This search looks for the shear strain between [001] and [110] at which the Fermi velocity of Ir (fcc) equals 7.285 ×10⁵ m/s within 0.009 ×10⁵ m/s. Each run is an RPBE calculation in SIESTA 5.4.2. In this workflow I am limited to the settings 0, +1.8, +3.6 and +5.4 %.

The run at 0 % comes first and gives 7.471 ×10⁵ m/s. Because the first run, at the end of the range, gave a value that was too high, I could only move in one direction. I chose +3.6 % and obtained 7.374 ×10⁵ m/s.

The straight line through the last two results crosses the target at about +6.9 %. At the nearest setting, +5.4 %, I get 7.289 ×10⁵ m/s. With that, the target is met and no further runs are needed.